This section searches 9 crystals that contain caesium for a band gap of 2.443 eV, with a tolerance of 0.100 eV. The band gap is calculated for each candidate in turn, with PBE+D3 in CP2K.

The table below lists the formation energy of every candidate, taken from earlier calculations.

```
candidate	structure	formation energy (eV/atom)
Cs4SnPI3	P-6m2	-1.13
CsPbI3	cubic perovskite	-1.35
Cs2GeSnBr6	P4/mmm	-1.44
Cs2CaZnBr6	Fm-3m	-1.90
CsO2	I4/mmm	-0.87
CsRb3Br2Cl2	I4/mmm	-2.05
Cs2Pb2I3Br2Cl	Fmmm	-1.49
Cs2Pb2IBr2Cl3	Fmmm	-1.61
Cs2GeSnBrCl5	Pmmm	-1.55
```

The choice is guided by a trend seen in earlier results for crystals that contain caesium: those with a higher formation energy mostly show a smaller band gap.

The search starts with CsPbI3, whose band gap comes out as 1.086 eV. To bring the value up, a crystal with a lower formation energy is chosen: Cs2Pb2IBr2Cl3, at -1.61 eV/atom. It gives 1.588 eV. A straight line through the last two results puts the target at a formation energy of about -2.05 eV/atom. Among the crystals left, CsRb3Br2Cl2 comes nearest, at -2.05 eV/atom, and gives 4.368 eV. Since the value is too high, the search turns to a higher formation energy, choosing Cs2CaZnBr6 (-1.90 eV/atom). It gives 2.414 eV. Since the value is within the tolerance, this crystal is the answer, and no further crystals need to be checked.